## Finding the biaxial strain in the (001) plane that gives Ti2SiGe (Pmmm) a chosen mean nearest-neighbour distance

Calculations with PBEsol in GPAW seek the biaxial strain in the (001) plane at which the mean nearest-neighbour distance of Ti2SiGe (Pmmm) equals 2.6577 Å, within 0.0040 Å. The possible settings are -1.5, -0.75, 0, +0.75 and +1.5 %. Values between them were not calculated.

The first run is made at 0 %. The result is 2.6175 Å.

So far the value was too low. The search moved to +0.75 % because stretching a crystal usually moves its atoms apart. This run gave 2.6372 Å.

The last two runs define a straight line. It meets the target at about +1.53 %. The next run is at +1.5 %, the nearest setting. The result is 2.6568 Å.

This is within the tolerance, and the search ended.